### Tuning the in-plane stress of Ni11Ge2Se4 (P4mm) by biaxial strain in the (001) plane

This search concerns Ni11Ge2Se4 (P4mm): which biaxial strain in the (001) plane gives an in-plane stress of -4.93 GPa, within 0.40 GPa? Each run is a rev-vdW-DF2 calculation in VASP 6.6.1. The settings available for the runs are -2.4, -1.2, +1.2 and +2.4 %, and no others.

First setting: +2.4 %. Result: 3.30 GPa. So far the result is too high. We know that more stretching needs more tensile stress, so the next run uses -1.2 %. It gives -2.35 GPa. A linear estimate based on the last two runs gives -2.8 %. Next is -2.4 %, the closest available setting, with a result of -5.08 GPa. The value lies within the tolerance of the target, so no further runs are needed.